### Locating the biaxial strain in the (001) plane at which Al2GaN3 (I-4m2) reaches a target density

We search for the biaxial strain in the (001) plane at which the density of Al2GaN3 (I-4m2) reaches 4.398 g/cm³ within 0.007 g/cm³, using LDA calculations in SIESTA. The available settings are limited to -3, -2, -1 and 0 %.

Our starting point is 0 %, with a result of 4.355 g/cm³. The current value is too low. Since stretching a crystal usually lowers its density, the next run uses −2 % and gives 4.440 g/cm³. The last two runs define a straight line that meets the target at about −1.0 %. We therefore calculate at −1 %, the nearest option, which gives 4.395 g/cm³. This value is within the tolerance, which ends the search.